Goal: the strain along [100] under uniaxial stress at which TaW2Si4Ge2 (Cm) has a uniaxial stress of 1.080 GPa, within 0.200 GPa. Calculations with CHGNet 0.3.0 in the chgnet package. Runs are possible only at -2, -1, +1 and +2 %.

First run at -1 %: -1.650 GPa. Value too low. Because more stretching needs more tensile stress, the search moves to +1 %. Result: 0.525 GPa. The step went the right way but not far enough. +2 % gives 1.409 GPa. Between +1 % and +2 % the result crosses the target of 1.080 GPa, but both miss the tolerance, and there is no setting between them. Best result: 1.409 GPa, for +2 %. A straight line between the two reaches the target near +1.6 %.

Below is every run from this text, in run order.

| strain (%) | uniaxial stress (GPa) |
|---|---|
| -1 | -1.650 |
| 1 | 0.525 |
| 2 | 1.409 |